Which of the 13 crystals that contain titanium has a density of 7.5 g/cm³, to within 0.2 g/cm³? Calculations with PBEsol in the unnamed code answer this, taking one candidate at a time. The following table gives the known mean atomic mass of all candidates.

| candidate | mean atomic mass (u) |
|---|---|
| ZrTiSi (P-62m) | 55.7 |
| K4TiCO6 (C2) | 26.0 |
| TiTaC2 (I4_1/amd) | 63.2 |
| Ti3SnPb2O9 (P-3m1) | 54.7 |
| ZrTi2VN4 (C2/m) | 36.7 |
| ZrHfTiAlN (Pmma) | 71.7 |
| LiTiS2 (P-3m1) | 29.7 |
| Ti2CN (C2/m) | 30.4 |
| TiAl2Pt (Heusler) | 74.2 |
| TiAl3O6 (R3) | 22.5 |
| Ti6NbCu4Mo (Pmmm) | 60.9 |
| Hf2TiVO8 (Cm) | 48.6 |
| CaTi2PbO6 (Pmm2) | 43.9 |

The choice is guided by earlier results for crystals that contain titanium, in which a higher mean atomic mass was mostly accompanied by a higher density. The first candidate is TiAl3O6, with a density of 4.1 g/cm³. The value is below the target, which calls for a higher mean atomic mass. Hf2TiVO8, at 48.6 u, gives 6.2 g/cm³. A straight line through the last two results puts the target at a mean atomic mass of about 64.8 u. Of the crystals left, TiTaC2 comes nearest, with 63.2 u, and gives 10.0 g/cm³. A linear estimate gives about 53.6 u for the mean atomic mass required. Among the candidates not yet calculated, Ti3SnPb2O9 is closest at 54.7 u. Its result is 7.6 g/cm³. The tolerance is met, and this crystal is the one looked for. The search took four runs.